Determination of the share of S replaced by Te at which GeS (rock salt) attains a specified mean nearest-neighbour distance

The task is to find the share of S replaced by Te at which GeS (rock salt) has a mean nearest-neighbour distance of 2.8173 Å, to within 0.0100 Å. The answer is sought through PBE calculations in CP2K 2026.2. Only the settings 0, 25, 50, 75 and 100 % may be used for the runs.

A first run at 0 % gives 2.7233 Å.

The search began at the end of the range. That first value was too low. So the remaining settings all lie on one side. Next comes 25 %, which gives 2.8152 Å. That result lies within the tolerance, and the search is complete.